We are looking for a crystal with a band gap of 1.172 eV, give or take 0.200 eV, among 11 crystals that contain fluorine. Each candidate is calculated in turn with WC, using Quantum ESPRESSO 7.5. The crystal structures had been relaxed beforehand with PBE.

For guidance, the known mean atomic mass of each candidate:

| candidate | mean atomic mass (u) |
|---|---|
| SrMgF4 (Pmn2_1) | 31 |
| Cr2F5 (C2/c) | 28 |
| Cs2GaTlI3F3 (R3m) | 98 |
| K2NaMoF6 (Fm-3m) | 31 |
| Cs2HF (R-3m) | 71 |
| Rb2CrHgF6 (Fm-3m) | 54 |
| PtF4 (Fdd2) | 54 |
| MgF2 (fluorite) | 21 |
| CaMgF4 (P4/mmm) | 23 |
| Cd3Br2Cl2F2 (Fmmm) | 67 |
| CaF2 (fluorite) | 26 |

Previous results suggest that, for crystals that contain fluorine, the band gap is mostly smaller where the mean atomic mass is higher. Candidates are picked with this in mind.

We begin with CaF2. Its band gap is calculated as 7.007 eV. Since that is too high, Cd3Br2Cl2F2 is run next for its higher mean atomic mass (67 u). It gives 1.953 eV. The last two results, joined by a straight line, point to a mean atomic mass of about 73 u. Running Cs2HF (71 u), the nearest remaining, gives 3.112 eV. The rule of thumb fails for Cs2HF, whose result is further off than before. So more than mean atomic mass is at work here. Carrying on. As the result is above the target, the next candidate should have a higher mean atomic mass. Cs2GaTlI3F3, at 98 u, comes out at 1.163 eV. This is the crystal we were looking for, so the search stops here.